Task: find the strain along [001] under uniaxial stress at which Ga4Bi2SbP (I-42m) has a mean nearest-neighbour distance of 2.5713 Å ± 0.0008 Å, using PBE in GPAW. Only 0, +1.5, +3 and +4.5 % are available as settings for the runs.

At 0 %, the first result is 2.5605 Å. The current result is too low. Because stretching a crystal usually moves its atoms apart, the step goes to +1.5 %. It gives 2.5654 Å.

A straight line through the last two results points to roughly +3.3 %. We take +3 %, the nearest setting available, and get 2.5707 Å. The result is close enough to 2.5713 Å, and the search ends here.